Among 14 crystals that contain thallium, I look for one with a mean nearest-neighbour distance of 3.0805 Å, within 0.0400 Å, calculating one candidate at a time with PET-MAD-S 1.6 in UPET.

For each candidate, the mean atomic mass is already known. The table gives it.

| candidate | mean atomic mass (u) |
|---|---|
| Tl3Se3N (R3m) | 123.44 |
| AlTlF4 (P4/mmm) | 51.23 |
| SrTlI3 (Cmcm) | 134.54 |
| Tl6SiGeF14 (Cmmm) | 72.41 |
| Y3TlSi (Pm-3m) | 99.84 |
| Ga2Tl2SeS3 (Pm) | 90.42 |
| Li3TlSe3 (Pm-3m) | 66.02 |
| TlAuPd2 (Heusler) | 153.55 |
| LiTlGe (P6_3mc) | 94.65 |
| Ba2Tl2CuO6 (Cmce) | 76.63 |
| NbTlGeC (R3m) | 95.48 |
| TlAgSe2 (I-42d) | 117.55 |
| TlGeI3 (Cmcm) | 131.54 |
| Ga2InTl3C3 (P-62m) | 100.38 |

The choice follows a trend from earlier results for crystals that contain thallium: a higher mean atomic mass mostly comes with a larger mean nearest-neighbour distance.

First comes SrTlI3. Its mean nearest-neighbour distance is 3.3121 Å. The value is too high. Next is Tl3Se3N, with a lower mean atomic mass of 123.44 u, and it gives 2.4789 Å. Going by a straight line through the last two results, the target lies near a mean atomic mass of 131.45 u. The closest remaining candidate is TlGeI3, at 131.54 u, which gives 3.1071 Å. This lies within the tolerance, so the search ends with this crystal after three runs.